# Finding the biaxial strain in the (001) plane that gives ScAl3 (Cu3Au type) a chosen in-plane stress

We want the biaxial strain in the (001) plane that brings the in-plane stress of ScAl3 (Cu3Au type) to -1.4 GPa, to within 0.3 GPa. Calculations with PBE in VASP 6.6.1 are used to find it. The workflow can run calculations only at -1.5, -0.75, +0.75 and +1.5 %.

A first run at +1.5 % yields 2.7 GPa. The current value is too high. Since more stretching needs more tensile stress, the next setting has to lie on the side that corrects this, which is +0.75 %. It gives 1.4 GPa.

From a straight line through the last two points, the target should lie near -0.87 %. The nearest setting we can use is -0.75 %, and it gives -1.5 GPa. That is close enough to -1.4 GPa to fall within the tolerance, and the search stops after three runs.